Biaxial strain in its plane and the ionisation energy of GeSe (single layer)

LDA calculations in VASP locate the biaxial strain in its plane that gives GeSe (single layer) an ionisation energy of 4.126 eV, within 0.040 eV. The available runs cover -1.5, 0, +1.5 and +3 % and no settings in between.

We start at 0 % and obtain 4.407 eV. That is too high, and one run does not show which way to go, so the second run uses -1.5 %. It gives 4.136 eV. That result meets the tolerance, and the search ends after two runs.